**Sr3Fe2O5 (Immm): finding the right biaxial strain in the (001) plane for a target strain normal to the plane**

Task: tune the biaxial strain in the (001) plane until Sr3Fe2O5 (Immm) has a strain normal to the plane of 0.53 %, within 0.06 %. All runs are PBEsol in the unnamed code. The available settings are limited to -1, -0.5, +0.5 and +1 %, and the answer must be sought among these.

First run at +1 %: -0.55 %. With the value too low and knowing that a crystal that is stretched in a plane usually gets thinner across it, we step over to +0.5 %. That run gives -0.28 %. A straight line through the last two runs hits the target at about -1.00 %. The nearest available setting is -1 %, which gives 0.56 %. Close enough to 0.53 %, so we're done.